For BaSc2SnO6 (R32), runs with rigid-ion Morse in LAMMPS 22 Jul 2025 search for the pressure that brings the lattice parameter a to 5.64 Å, within 0.01 Å. At settings other than 0, 4, 8, 12 and 16 GPa, no runs can be done.

With 0 GPa as the starting point, the value is 5.67 Å. It is known that pressure usually shortens the lattice parameters. With the current value too high, that points to 4 GPa, and the run there gives 5.63 Å. The target of 5.64 Å is met within the tolerance, and the search is complete after two runs.